We want the pressure at which BaTe (rock salt) has a minimum direct gap of 1.78 eV, to within 0.01 eV. The runs below use PBEsol in the unnamed plane-wave code. For this question, the choice is limited to -2, -1, 0, 0.3, 0.7, 1.5, 3, 5, 7.5 and 10 GPa, since those are the only settings at which runs are possible.

Starting at 0 GPa, we obtain 1.82 eV. Too high. One run is not enough to know which way to go, so the next run is at 1.5 GPa. It gives 1.71 eV.

Drawing a straight line through the last two results, the target falls at about 0.55 GPa. The nearest setting we can use is 0.7 GPa. It gives 1.77 eV. This is acceptably close to the target of 1.78 eV, so the search is complete.